### A search among crystals of space group R-3m that contain sulfur for a given minimum direct gap

Which of 13 crystals of space group R-3m that contain sulfur has a minimum direct gap of 0.360 eV, within 0.040 eV? The minimum direct gap is calculated for one candidate at a time, with rev-vdW-DF2 in VASP 6.6.1.

We start from known values of the volume per atom. Earlier calculations give them for all candidates, as listed below.

| candidate | volume per atom (Å³) |
|---|---|
| Sb2S3 | 24.28 |
| SnS2 | 23.03 |
| Pb4Sb2Te2S5 | 27.77 |
| PdPt3S8 | 19.81 |
| Pb4As2Te2S5 | 26.11 |
| NaSbS2 | 22.72 |
| Bi2S3 | 26.07 |
| In2S3 | 22.49 |
| NaBiS2 | 23.77 |
| InS | 26.75 |
| Bi2Te2S | 31.65 |
| Pb2SeS | 27.89 |
| ZnGa2S4 | 20.44 |

We choose candidates using a trend in earlier results for crystals of space group R-3m that contain sulfur. In these, the minimum direct gap is mostly smaller when the volume per atom is larger. NaBiS2 is the first candidate. It gives 1.558 eV. The value exceeds the target. Bi2Te2S, whose volume per atom is larger at 31.65 Å³, is calculated next. It gives 0.174 eV. The result is below the target. The next choice is Pb2SeS, with a smaller volume per atom of 27.89 Å³. It gives 0.366 eV. The result is close enough to the target of 0.360 eV. This crystal is the answer, found after three runs.